This search aims to identify, among 9 crystals of space group Pna2_1, one whose minimum optical phonon frequency equals 213 cm⁻¹ within 3 cm⁻¹. The minimum optical phonon frequency of each candidate is computed individually with PET-OMat-S in UPET.

The following table gives, for each candidate, the volume per atom taken from earlier calculations.

| candidate | volume per atom (Å³) |
|---|---|
| TiWC | 12.64 |
| GaCuO2 | 12.30 |
| MgSiAs2 | 24.20 |
| MgSiN2 | 10.85 |
| CdP2 | 23.98 |
| VWC | 11.81 |
| CdSb2 | 37.49 |
| MgGeAs2 | 25.65 |
| CdAs2 | 28.66 |

The choice of the next candidate is guided by earlier results for crystals of space group Pna2_1, in which a larger volume per atom is mostly accompanied by a lower minimum optical phonon frequency. The first calculation concerns VWC. Its minimum optical phonon frequency comes out at 113 cm⁻¹. Since the value falls short of the target, the next candidate should have a smaller volume per atom. The calculation for MgSiN2, whose volume per atom is 10.85 Å³, gives 213 cm⁻¹. With this result inside the tolerance, the search identifies this crystal as the one sought.